The aim was to find the biaxial strain in the (001) plane at which the density of CdTe (zinc blende) reached 5.766 g/cm³, within 0.007 g/cm³. This was determined by calculations with PET-OMAD-S in UPET. The runs were restricted to the following settings: 0, +1, +2 and +3 %.

The first run, at 0 %, gave 5.815 g/cm³. The result up to this point was too high. Because stretching a crystal usually lowers its density, the setting was changed to +2 %. This gave 5.749 g/cm³.

The results at 0 % and +2 % fell on either side of the target, so +1 %, between them, was chosen next. The result was 5.782 g/cm³. The results for the neighbouring settings +1 % and +2 % lay on either side of 5.766 g/cm³, and both were outside the tolerance. The closest was 5.782 g/cm³, obtained with +1 %. Interpolating linearly between the two results gave about +1.5 % for the target.